## Matching a prescribed elastic constant C11 within crystals that contain indium

Which of 11 crystals that contain indium has an elastic constant C11 of 91.60 GPa, to within 4.00 GPa? The elastic constant C11 is obtained candidate by candidate from MACE-MPA-0 calculations in MACE 0.3.16.

The mean nearest-neighbour distance of every candidate is known from earlier calculations and is given in the following table.

| candidate | structure | mean nearest-neighbour distance (Å) |
|---|---|---|
| Al3In2As3P2 | R3m | 2.45 |
| GaInS3 | R32 | 2.50 |
| Mn2In8NiCu | P422 | 2.78 |
| La3InO | Pm-3m | 2.74 |
| TmInAg2 | Heusler | 3.01 |
| ScInAg2O4 | P-3m1 | 2.13 |
| LiInSe | P4/mmm | 2.71 |
| Ta4InTe4Se4 | F-43m | 2.63 |
| Sc2GaIn2N5 | R3m | 2.26 |
| InB4Sb4As | R3m | 2.30 |
| InNi2Cu | F-43m | 2.60 |

Among crystals that contain indium, a larger mean nearest-neighbour distance has in earlier results mostly gone together with a lower elastic constant C11, and the selection follows this relation. For the first candidate, Al3In2As3P2, the calculation gives 122.80 GPa. Since the result is too high, InNi2Cu is chosen next for its larger mean nearest-neighbour distance (2.60 Å). Its calculation yields 132.51 GPa. The calculation for InNi2Cu contradicts the rule of thumb, moving the result away from the target. Other factors besides the mean nearest-neighbour distance play a role, and the search continues. As the result exceeds the target, the next candidate has a larger mean nearest-neighbour distance. This is La3InO, at 2.74 Å, which gives 120.51 GPa. A result above the target calls for a crystal with a larger mean nearest-neighbour distance. The next candidate, Mn2In8NiCu (2.78 Å), gives 89.03 GPa. This crystal is therefore the one sought, and the search ends.